The task is to find the shear strain between [001] and [110] at which ZnTe (zinc blende) has a minimum direct gap of 1.834 eV, within 0.010 eV. The runs use HSEsol in VASP. Before these calculations, the structures were relaxed with r2SCAN. The calculations can be done at 0, +2.25, +4.5 and +6.75 % and at no other setting.

At 0 %, the first run gives 2.100 eV. The first run used a setting at one end of the range. Its result was too high. Only settings on one side remain. The next run uses +2.25 % and gives 2.020 eV.

By a linear estimate the target lies near +7.5 %. The nearest setting available is +6.75 %. Result: 1.829 eV. The result is close enough to the target 1.834 eV. No further run is needed.